The task: find the strain along [010] under uniaxial stress at which WP2 (Cmc2_1) has a density of 9.13 g/cm³, to within 0.01 g/cm³. We compute with PBE in VASP. Only -2, -1, 0, +1 and +2 % are available as settings for the runs.

At +2 %, the first calculation yields 9.03 g/cm³.

We know that stretching a crystal usually lowers its density. With the current value too low, this points to +1 %, which yields 9.08 g/cm³.

A linear estimate puts the target at about 0.0 %. The closest available setting is 0 %, which yields 9.13 g/cm³.

We accept this result, since it falls within the tolerance around the target 9.13 g/cm³. The search ends after three runs.

Below, the runs appear in the order in which we perform them.

```
strain (%)  density (g/cm³)
2                      9.03
1                      9.08
0                      9.13
```